At which biaxial strain in the (11-20) plane does the density of CoNi2RuSi8 (R-3m) come to 5.03 g/cm³, within 0.01 g/cm³? We settle this by calculations with PBE in VASP. Calculations are available only at the following settings: 0, +1.2, +2.4 and +3.6 %.

We begin at +2.4 % and obtain 4.98 g/cm³. The value so far is too low. Since stretching a crystal usually lowers its density, the next setting to try is 0 %, which gives 5.09 g/cm³.

A linear estimate from the last two points puts the target near +1.3 %, so we run at +1.2 %, the closest setting, and obtain 5.03 g/cm³. This is within the tolerance, so the search ends here after three runs.